Here we're looking for the thickness of a film with (110) faces that gives InAgSe2 (I-42d) a band gap of 1.029 eV, within 0.040 eV. The calculations are done with LDA in VASP. The structures themselves were relaxed beforehand with r2SCAN. Keep in mind that the choices are 4.3, 6.4, 8.6 and 10.7 Å. We can't do a run at any other setting.

Starting at 6.4 Å, we get 1.306 eV.
We're over the target. To see which way things go, we try 10.7 Å, and that gives 0.898 eV.
The target lies between the results at 6.4 Å and 10.7 Å, so we try 8.6 Å, which sits between them. It gives 1.020 eV.
This is close enough to 1.029 eV, within the tolerance, so the search is done after three runs.